This memo records a search for the pressure at which Rb (bcc) has a density of 2.38 g/cm³, within 0.10 g/cm³, using PET-OMAD-S in UPET 0.3.1. Only the settings 0, 2, 4, 6 and 8 GPa can be run.

Starting at 0 GPa, the calculation gives 1.68 g/cm³. Value so far: too low. Known behaviour: pressure raises the density. Next setting: 4 GPa, result 2.94 g/cm³. The last two runs, joined by a straight line, give an estimate of about 2.2 GPa. The next run is at 2 GPa, the nearest setting available, and gives 2.43 g/cm³. This is within tolerance of the target, and the search ends.